Which of 9 crystals of space group P4/mmm that contain oxygen reaches a longitudinal speed of sound of 3.587 km/s? A deviation of up to 0.060 km/s is accepted. The candidates are calculated one after the other, using MACE-MPA-0 in MACE 0.3.16.

For each candidate, the mean atomic mass is already known. It is given below.

```
candidate	mean atomic mass (u)
Ba2ZrHfO6	64.0
BaHf2SnO6	70.9
Sr3Hf2TaO9	63.0
Sr2HfNbO6	54.3
La2ScGaO6	48.8
Ca2ZrHfO6	44.6
LuBi2ClO4	86.5
Sr2ZrHfO6	54.1
SrZrAl2O6	32.9
```

Guide for the search: earlier results for crystals of space group P4/mmm that contain oxygen. In these, the longitudinal speed of sound is mostly lower where the mean atomic mass is higher.

Ba2ZrHfO6 is calculated first. It gives 6.265 km/s. Too high. The next pick is LuBi2ClO4, whose mean atomic mass is higher, at 86.5 u. It gives 3.590 km/s. Its value meets the target of 3.587 km/s within the tolerance. The search stops with this crystal.